The aim here is to find the biaxial strain in the (0001) plane at which the minimum direct gap of SnSeS (P6_3mc) reaches 0.63 eV within 0.01 eV, using LDA calculations in CP2K 2026.2. Runs are available at -0.8, 0, +0.8 and +1.6 % and at no other settings, which means the setting in question can only be one of these.

The first run, at 0 %, gives 0.82 eV. This is too high, and since one run alone does not show which way to go, a second run is made at +0.8 %, giving 0.80 eV.

Since the step was in the right direction yet too small, the next setting, +1.6 %, lies further on. It gives 0.63 eV. The result is within the tolerance of the target, which concludes the search.